**Search of films with (100) faces that contain sulfur for a crystal of given ionisation energy**

Question: which of 11 films with (100) faces that contain sulfur reaches an ionisation energy of 7.016 eV, within 0.070 eV? I compute candidates one by one using HISS in the unnamed plane-wave code. The crystal structures were relaxed beforehand with HSE06.

The table below lists the band gap of every candidate, taken from earlier calculations.

| candidate | crystal structure | film | band gap (eV) |
|---|---|---|---|
| InAg2BS4(100) | I-4 | 11.1 Å | 2.701 |
| Ag3AsS4(100) | Pmn2_1 | 3.9 Å | 3.212 |
| Pb7Se2S5(100) | C2/m | 8.2 Å | 1.884 |
| GaAg2BS4(100) | I-4 | 8.2 Å | 3.155 |
| CdHg2Se2S(100) | Cmc2_1 | 6.4 Å | 2.628 |
| BeAg2SnS4(100) | I-4 | 5.6 Å | 3.194 |
| AlAgHg2S4(100) | I-42m | 11.5 Å | 2.708 |
| Mg2CdSeS2(100) | Cmc2_1 | 6.2 Å | 4.107 |
| Cd3Hg2SeS4(100) | I-4m2 | 4.2 Å | 2.622 |
| Ag2GeTeS2(100) | Imm2 | 6.2 Å | 1.688 |
| SrS3(100) | Aea2 | 13.5 Å | 2.687 |

For films with (100) faces that contain sulfur, earlier results show band gap and ionisation energy mostly rising together: a larger band gap usually means a higher ionisation energy. I pick candidates accordingly.

First, Ag2GeTeS2(100): 6.080 eV. Since the value falls short, I move to a larger band gap and choose CdHg2Se2S(100) (2.628 eV). The result is 6.667 eV. The linear estimate from the last two runs is a band gap near 3.187 eV. The closest remaining candidate is BeAg2SnS4(100), at 3.194 eV. It gives 6.451 eV. The run for BeAg2SnS4(100) goes against the tendency. Other factors besides the band gap matter. Since the value falls short, I move to a larger band gap and choose Mg2CdSeS2(100) (4.107 eV). The result is 7.053 eV. That puts it within the tolerance of the target, so this is the crystal sought, found after four runs.